Calculations with PET-MAD-S 1.6 in UPET search 11 crystals of space group F-43m for a maximum zone-centre phonon frequency without LO shift of 1013.0 cm⁻¹, within 40.0 cm⁻¹, one candidate at a time.

The known mean atomic mass of the candidates is collected in the following table.

```
candidate	mean atomic mass (u)
CsNaGeF6	38.1
KNaGeF6	27.6
Cu4AgSn	80.1
HfSiO4	45.1
CsLiMoSe4	78.8
CuAgPdBi	121.7
KAl2Ga	40.7
PbBIF4	60.1
KGaHg2	127.5
TiSiO4	23.3
Li2AuGe	70.9
```

Among crystals of space group F-43m, a higher mean atomic mass mostly goes with a lower maximum zone-centre phonon frequency without LO shift, as earlier results show. The search uses this to pick candidates.

A calculation for HfSiO4, the first candidate, yields 1064.8 cm⁻¹. That is too high, so the next candidate has a higher mean atomic mass: PbBIF4, at 60.1 u. It gives 1006.6 cm⁻¹. This crystal fits the target of 1013.0 cm⁻¹, and the search concludes after two runs in total.